# Finding the pressure that gives RuO4 (C2/c) a chosen lattice parameter a

We want the pressure at which RuO4 (C2/c) has a lattice parameter a of 8.89 Å. A deviation of up to 0.03 Å is acceptable. The calculations use r2SCAN+D3(BJ) in VASP. Runs are available only at 0, 2, 4 and 6 GPa.

We begin at 0 GPa. The result is 9.14 Å. At this point the value is too high. A known fact helps here: pressure usually shortens the lattice parameters. It points the search toward 2 GPa. The value for 2 GPa is 8.89 Å. This falls within the tolerance. No further runs are needed.